For Ru2SiGe (P2_1), the volume per atom depends on the biaxial strain in the (010) plane. The aim is to find the setting that gives 13.508 Å³ within a tolerance of 0.020 Å³, and r2SCAN+rVV10 calculations in VASP are used for this. It is assumed that runs are possible at -1.2, 0, +1.2 and +2.4 % and at no other settings.

The search is begun at 0 %, where 13.647 Å³ is found. It is known that stretching a crystal usually gives it more volume. With the current value too high, the setting is therefore moved to -1.2 %, and 13.507 Å³ is obtained. This value is accepted, as it lies within the tolerance of the target.